The aim here is to find the biaxial strain in the (0001) plane at which Y2C (R-3m) has a volume per atom of 21.896 Å³, to within 0.060 Å³, using PBE in Quantum ESPRESSO. We can run calculations at -3, -2, -1 and 0 %, and at no other settings.

A first calculation at 0 % yields 23.014 Å³. So far the value is too high. Since stretching a crystal usually gives it more volume, the next run moves to the side that this points to, with -2 %, and gives 22.271 Å³. A straight line through the last two runs reaches the target at about -3.0 %. The nearest available setting is -3 %, which gives 21.905 Å³. This is close enough to the target of 21.896 Å³, within the tolerance, and the search ends after three runs.